Which of 16 crystals of space group C2/m has a Young's modulus of 145.69 GPa, within 7.00 GPa? We calculate the Young's modulus for one candidate at a time, with SevenNet-0+D3(BJ) in SevenNet 0.13.0.

The volume per atom of each candidate is known from earlier calculations:

```
candidate    volume per atom (Å³)
Sc5AlN6                    10.685
Sr2SnPbO6                  14.338
AlInSi2O7                  10.845
La2YCu3O6                  17.056
Sn2Se3S                    24.232
Bi2Sb2Te5Se                31.657
ScAlO3                     11.328
HfSnPb2O6                  13.803
HfGeO4                     12.891
Mg8ZnCdO10                  9.826
LaY5Nb2O14                 13.449
LuGaO3                     12.917
ScAl2Cu3O6                 10.793
Ga2O3                      10.757
ScGaO3                     11.914
BiBr3                      34.688
```

Earlier results show that for crystals of space group C2/m the volume per atom and the Young's modulus mostly move in opposite directions: a larger volume per atom, a lower Young's modulus. The choice follows this rule.

We start with ScGaO3. Its Young's modulus comes out as 156.19 GPa. The result is above the target, so the next candidate has a larger volume per atom. LuGaO3, at 12.917 Å³, gives 141.77 GPa. That matches the target of 145.69 GPa, so this crystal is the one sought. The search ends after two runs.